From 13 crystals of space group P3m1, a crystal with a minimum optical phonon frequency of 58 cm⁻¹, within 5 cm⁻¹, is to be found. Candidates are calculated singly with LDA in GPAW. For each candidate, the bulk modulus from previous calculations is shown in the table below.

```
candidate  bulk modulus (GPa)
Be2AsI                  39.33
Si2Ge3Sn                73.36
ScAlGaN3               255.53
GaInAs2                 66.32
ZnHgS2                  72.94
Cd2TeSe                 51.60
AlGaInAs3               70.03
Al2PN                  122.91
SiGe                    85.95
GaAlAs2                 75.99
Al3AsP2                 85.12
Al3SbAs2                67.77
ZnHgSe2                 61.72
```

In choosing among the candidates, use is made of the observation that, for crystals of space group P3m1, a higher bulk modulus mostly goes with a higher minimum optical phonon frequency.

ZnHgSe2 is calculated first, giving 31 cm⁻¹.

Too low. A higher bulk modulus is chosen next, that of SiGe (85.95 GPa), which yields 57 cm⁻¹.

The crystal sought is thus identified after two runs.